## In search of the right share of Zn replaced by Hg: the band gap of ZnS (wurtzite)

My question here is simple: what share of Zn replaced by Hg brings the band gap of ZnS (wurtzite) to 0.62 eV, give or take 0.10 eV? To find out, I ran LDA calculations in SIESTA 5.4.2. The structures themselves come from an earlier relaxation with r2SCAN. I could only run the calculations at 0, 25, 50 and 100 %, so the answer has to come from those settings.

The first calculation, at 100 %, comes out at 0.00 eV. Because I had started at an extreme setting and fallen short, there was only one direction left to go. I moved to 25 % and obtained 1.36 eV. A straight line through the last two runs reaches the target at about 66 %. The nearest setting available is 50 %, and it gives 0.61 eV. This is within the tolerance, so the search is over.